**Target band gap of TiSi2C3 (P3m1) via control of biaxial strain in the (0001) plane**

Target: band gap of TiSi2C3 (P3m1) equal to 1.867 eV, tolerance 0.030 eV. Variable: biaxial strain in the (0001) plane. Method: GLLB-SC. Program: GPAW 26.7.0. Structural relaxation was performed separately, with PBEsol. Runs are available only at the following settings: -4.5, -3, -1.5 and 0 %.

At 0 %, the calculated value is 2.070 eV. The initial run, at the outermost available setting, gave a value that is too high. One side of the range is left. -3 % is tried next and yields 1.648 eV. From a linear estimate the target lies at about -1.4 %. At -1.5 %, the nearest available setting, the value is 1.871 eV. This value lies within the tolerance around the target of 1.867 eV, so the search stops here.